**Sifting through films that contain arsenic in pursuit of a given ionisation energy**

We look for a crystal with an ionisation energy of 5.56 eV, within 0.05 eV, among 9 films that contain arsenic, calculating one candidate after another with r2SCAN in the unnamed plane-wave code. Earlier calculations already give the mean nearest-neighbour distance of each candidate, as the table below shows.

| candidate | crystal structure | film | mean nearest-neighbour distance (Å) |
|---|---|---|---|
| GaIn4Bi3As2(100) | I-4m2 | 9.2 Å | 2.726 |
| ZnInAsTe(11-20) | R3m | 10.7 Å | 2.526 |
| Al2GaInSbAs3(010) | Cm | 8.3 Å | 2.487 |
| AlGaAsN(11-20) | P3m1 | 9.0 Å | 2.008 |
| Al3InSb3As(11-20) | R3m | 17.3 Å | 2.586 |
| Ga5Sb3As2(100) | Imm2 | 8.4 Å | 2.519 |
| GaInAsP(010) | Cm | 6.2 Å | 2.432 |
| Sr2Au2AsP(11-20) | P-6m2 | 11.0 Å | 2.697 |
| AlGa2As3(100) | Imm2 | 4.0 Å | 2.385 |

Looking at earlier results for films that contain arsenic, a larger mean nearest-neighbour distance generally comes with a lower ionisation energy. This trend, limited to films that contain arsenic, shapes the search.

1. For Al3InSb3As(11-20), the first crystal calculated, the ionisation energy is 4.81 eV.
2. Too low, so we turn to a smaller mean nearest-neighbour distance, choosing GaInAsP(010) (2.432 Å), which gives 5.57 eV.

This is the crystal being sought, so the search ends here.